The question here is at which pressure the volume per atom of Zr (hcp) reaches 22.69 Å³, within 0.10 Å³. We answer it with PBEsol calculations in the unnamed plane-wave code. Runs can only be done at the following settings: -2, -1, 0, 0.9, 2.1, 4.5, 9, 15, 22.5 and 30 GPa.

Starting at 0 GPa, we get 22.46 Å³.
Running -1 GPa next gives 22.70 Å³. The choice of side comes from the fact that pressure lowers the volume per atom, and the value before it was too low.
That lands within the tolerance, so we are done after two runs.
Interpolated between the runs, exactly 22.69 Å³ falls at about -0.958 GPa.